Here we search for the share of C replaced by Si that gives C (diamond) a mean nearest-neighbour distance of 2.37 Å, within 0.04 Å. Each run is a calculation with PBE in the unnamed plane-wave code. One practical point before we go on: calculations can be done only at 0, 25, 50, 87.5 and 100 %.

The calculation at 25 % comes first and gives 1.70 Å. We are below the target, and one run is not enough to know the direction. So the next run is at 87.5 %, and it gives 2.14 Å. That was the right direction, but we are still short of the target. Going on to 100 % gives 2.37 Å. This result is within the tolerance, and we are done after three runs.